Calculations with PBE in CP2K are used to find the shear strain between [100] and [001] at which Hf2Ta2NbC5 (Imm2) has a mean nearest-neighbour distance of 2.241 Å, within 0.001 Å. Runs are available only at the following settings: 0, +0.75, +1.5 and +2.25 %.

Starting at 0 %, the run returns 2.246 Å. With the first run at an end of the range and its value too high, only one direction is left to explore. The workflow continues with +1.5 %: 2.234 Å.

From the last two runs, a linear estimate places the target at about +0.62 %. At +0.75 %, the nearest setting available, the result is 2.241 Å. That lies within the tolerance, which ends the search.